I searched 15 films that contain tellurium for a maximum atomic spin moment of 2.86 μB, with a tolerance of 0.10 μB, calculating one candidate at a time with PBE in Quantum ESPRESSO 7.5. Here is the density of states near the Fermi level for each candidate, taken from earlier calculations:

| candidate | crystal structure | film | DOS within 0.2 eV of the Fermi level (states/eV per atom) |
|---|---|---|---|
| CrFeTe2(010) | Imm2 | 11.4 Å | 0.70 |
| MnTe2(001) | Pa-3 | 12.8 Å | 0.60 |
| MnCdTe2(11-20) | P-3m1 | 6.4 Å | 0.33 |
| MnCrTe2(11-20) | R3m | 4.4 Å | 0.60 |
| CrNiTe2(11-20) | P-3m1 | 8.0 Å | 0.77 |
| Co3Te4Se2(010) | – | 9 Å, Se at the surface | 0.74 |
| MnTe(10-10) | NiAs type | 11.0 Å | 0.63 |
| Mn2TeS(11-20) | R3m | 6.3 Å | 0.44 |
| CrTe(001) | rock salt | 14.3 Å | 0.52 |
| Cr3Te4(001) | C2/m | 12.3 Å | 0.46 |
| Mn3P2Te(100) | – | 8 Å, Te at the surface | 0.64 |
| CoTe2(010) | – | 9 Å, Te at the surface | 0.73 |
| CrNiTeSe(11-20) | – | 8 Å, Se at the surface | 0.74 |
| Mn3Zn3Te4Se2(10-10) | – | 11 Å, Se at the surface | 0.31 |
| CrGeTe2(100) | Pnnm | 10.2 Å | 0.30 |

In earlier results for films that contain tellurium, the ones with a higher density of states near the Fermi level mostly had a smaller maximum atomic spin moment, which is what I used here. I started with CrTe(001), which gives 3.79 μB. Since the value is too high, the next choice is Mn3P2Te(100), whose density of states near the Fermi level is higher at 0.64 states/eV per atom. The result is 2.80 μB. So this is the crystal I was looking for.